Looking through crystals that contain germanium for a wanted band gap

Aim: among 8 crystals that contain germanium, find one with a band gap of 5.06 eV (tolerance 0.10 eV). Each candidate is calculated in turn with HSE06, using VASP.

The candidates and their volumes per atom, known from earlier runs:

| candidate | volume per atom (Å³) |
|---|---|
| MgHgGe2As4 (I-4) | 24.9 |
| GeSn2 (fluorite) | 27.7 |
| Cu2GePbSe2S2 (C2) | 22.9 |
| GeS2 (I-42d) | 24.6 |
| TiPdGe (half-Heusler) | 17.1 |
| MgGeP2 (I-42d) | 21.9 |
| Cd4Si3GeAs4P4 (P1) | 22.9 |
| Ca2GeO4 (I4/mmm) | 11.7 |

Within crystals that contain germanium, earlier results suggest that a larger volume per atom mostly means a smaller band gap. Candidates picked with that in mind.

Started with MgGeP2. Its band gap comes out at 2.13 eV.

Since the last result is too low, tried Ca2GeO4 (a smaller volume per atom, 11.7 Å³) and got 5.10 eV.

This crystal meets the target of 5.06 eV. Search ended after two runs.